I search for the biaxial strain in the (001) plane at which the volume per atom of Al10Ni3Rh2 (P4/mmm) comes to 15.75 Å³, accepting a deviation of 0.07 Å³. Each run is a PBEsol calculation in the unnamed code. For the calculations, I am limited to 0, +1.5, +3 and +4.5 %.

A first run at +4.5 % yields 16.72 Å³. +1.5 % is the next setting I try, because the value is too high and stretching a crystal usually gives it more volume. It yields 15.95 Å³. That moved toward the target but fell short. I continue to 0 % and get 15.59 Å³. No setting meets the tolerance. 0 % and +1.5 % are neighbours and bracket the target of 15.75 Å³, yet both miss it. I take 0 % as the closest, with 15.59 Å³, and note that linear interpolation puts the target at about +0.7 %.